The target is a volume per atom of 10.717 Å³, within 0.200 Å³, among 13 crystals that contain vanadium. The volume per atom is obtained for one candidate at a time from PBE calculations in the unnamed code.

The mean atomic mass of each candidate is already known and is listed below.

| candidate | mean atomic mass (u) |
|---|---|
| VAl2Ge (P4/mmm) | 44.38 |
| Nb3V2N5 (C2/m) | 45.06 |
| TiVW2O8 (Immm) | 49.54 |
| V2MnCoP2 (R3m) | 46.28 |
| ZrNb2V2N5 (Imm2) | 44.90 |
| VMnO4 (Pmn2_1) | 28.31 |
| VCrPt4 (C2/m) | 147.21 |
| V4Co2Ni2Si3Ge (Fmm2) | 49.66 |
| Li2VCoP2 (P-4m2) | 30.95 |
| VSnPbC (Pmm2) | 97.22 |
| TiVO4 (C2/c) | 27.13 |
| VMnCrAlO6 (R3) | 28.09 |
| VN (rock salt) | 32.47 |

The choice is guided by earlier results for crystals that contain vanadium, in which those with a higher mean atomic mass mostly also have a larger volume per atom.

Starting with VSnPbC, the calculation gives a volume per atom of 22.933 Å³.

As the value exceeds the target, the next candidate is chosen with a lower mean atomic mass. This is TiVO4 (27.13 u), which yields 10.356 Å³.

A straight line through the last two results puts the target at a mean atomic mass of about 29.14 u. Of those left, VMnO4 comes nearest (28.31 u), and it gives 10.633 Å³.

Having reached the target after three runs, the search ends with this crystal.